The search concerns 17 crystals of four elements, and the goal is an effective electron mass of 0.718 mₑ, within 0.040 mₑ. With SCAN in VASP, the candidates are calculated one at a time. The structures used here are those obtained from a preceding relaxation with r2SCAN.

For every candidate the band gap is already known from earlier calculations. The table below collects these values.

```
candidate,band gap (eV)
LaMgScO4 (Aem2),4.0
Ca4BiAsO (Cmcm),1.2
TiSiGe2O8 (Pmmn),2.2
Sc2GeTe2Se2 (I-4m2),0.4
Si4GeSnC6 (Cm),1.3
AlIn3Cu4O8 (P2/m),0.8
Ba2HfTiO6 (P4/mmm),2.7
K2TaSbO6 (P4/mmm),1.2
YSc2In2N5 (Amm2),1.0
AlGa2Sb2P (P3m1),0.4
HfSi3PbO9 (P-6c2),3.9
Zn2Cd3HgS6 (Cm),1.3
Mg5TeSeS3 (Imm2),2.3
Al4CdAs4S (R3m),1.9
Cd4HgTe4Se (P1),0.5
Ag6AsPSe8 (Pm),0.4
NaCuH2S2 (Pm),1.9
```

Previous results for crystals of four elements indicate that a larger band gap mostly comes with a larger effective electron mass. Candidates are chosen with this in mind.

For Zn2Cd3HgS6, the first candidate, the calculation gives 0.144 mₑ. This is too low, so a crystal with a larger band gap comes next: Ba2HfTiO6, with 2.7 eV. It gives 0.702 mₑ. Since this falls within the tolerance, the search is complete and this crystal is the answer.